### HfNbAlC (P-3m1): setting the volume per atom by strain along [0001] under uniaxial stress

The task: find the strain along [0001] under uniaxial stress at which the volume per atom of HfNbAlC (P-3m1) comes to 15.397 Å³, within 0.020 Å³. The runs use PBEsol in Quantum ESPRESSO 7.5. Each run must use one of the listed settings. These are -1.5, 0, +1.5 and +3 %.

Run one is at −1.5 %. It yields 15.158 Å³. We know that stretching a crystal usually gives it more volume. The current value is too low. This points to +1.5 % as the next setting. The result is 15.405 Å³. It meets the tolerance. In total the search took two runs.